Among 8 crystals of space group P4/mmm, a crystal with a Debye temperature of 204.0 K is sought, within a tolerance of 20.0 K. Each candidate is calculated in turn, with SCAN in VASP. The mean nearest-neighbour distance of each candidate is known from earlier calculations and is listed below.

| candidate | mean nearest-neighbour distance (Å) |
|---|---|
| Pb2SeS | 3.03 |
| Ba2ZrSnO6 | 2.24 |
| CaZrAl2O6 | 1.96 |
| SnPb3Te3Se | 3.14 |
| MgZrAl2O6 | 1.95 |
| SrZrAl2O6 | 1.98 |
| Ba2ZrPbO6 | 2.28 |
| ZrAl2PbO6 | 1.98 |

Among crystals of space group P4/mmm, a larger mean nearest-neighbour distance has in earlier results mostly gone with a lower Debye temperature, and the selection is made accordingly.

1. Starting with Ba2ZrSnO6, the result was 538.3 K.
2. Too high. Following the rule of thumb, Pb2SeS was chosen next for its larger mean nearest-neighbour distance of 3.03 Å, and it gave 218.2 K.

The result matches the target of 204.0 K, so this is the crystal that was looked for. The search took two runs.